At which biaxial strain in the (0001) plane does the mean nearest-neighbour distance of AlN (wurtzite) come to 1.8867 Å, within 0.0005 Å? This is determined by calculations with MEAM in LAMMPS 22 Jul 2025. Calculations are restricted to the settings -0.75, 0, +0.75 and +1.5 %.

At 0 %, the first calculation yields 1.8930 Å. The result so far is too high, and stretching a crystal usually moves its atoms apart. On that basis the search continues with -0.75 %, which returns 1.8864 Å.

This is within tolerance of the target, and the search ends. Interpolation gives approximately -0.716 % for an exact value of 1.8867 Å.